This section looks among 10 crystals of space group Pmn2_1 for one whose maximum atomic spin moment lies within 0.1 μB of 0.9 μB. Each candidate was calculated in turn with r2SCAN in the unnamed plane-wave code.

Earlier calculations provide the following values of the mean nearest-neighbour distance for the candidates.

```
candidate   mean nearest-neighbour distance (Å)
VWO4                                     1.9114
SrRu2PbO6                                2.0964
VSnO4                                    1.9256
NbVO4                                    1.9010
FeCoB2                                   1.9575
TiVO4                                    1.8568
FeAg2GeSe4                               2.4514
GdYSc2O6                                 2.1211
MnCu2SiS4                                2.2107
CoAg2GeSe4                               2.4376
```

Among crystals of space group Pmn2_1, a larger mean nearest-neighbour distance has mostly gone with a larger maximum atomic spin moment in earlier results. This guided the choice of candidates. I began with FeAg2GeSe4, which gave 3.4 μB. With the result too high, a smaller mean nearest-neighbour distance was called for, and GdYSc2O6 (2.1211 Å) came next, giving 6.9 μB. GdYSc2O6 did not follow the expected trend, and its result lies further from the target. Factors other than the mean nearest-neighbour distance evidently play a part. To bring the value down, I chose TiVO4, whose mean nearest-neighbour distance is smaller at 1.8568 Å. Its result was 0.9 μB. That places the crystal within the tolerance, and the search among the candidates ended there.